Finding the strain along [11-20] under uniaxial stress that gives CsLaNF (R3m) a chosen density

For CsLaNF (R3m), we look for the strain along [11-20] under uniaxial stress at which the density equals 5.415 g/cm³ within 0.007 g/cm³. Each run uses CHGNet 0.3.0 in the chgnet package. The calculations cover only the settings -3, -1.5, 0, +1.5 and +3 %.

The search opens with a run at 0 %. It yields 5.506 g/cm³. The value so far is too high. Since stretching a crystal usually lowers its density, the next run moves to +1.5 %, which gives 5.471 g/cm³. A linear estimate from the last two runs places the target near +3.9 %. We run at +3 %, the closest available setting, and obtain 5.415 g/cm³. The value falls within the tolerance, which concludes the search.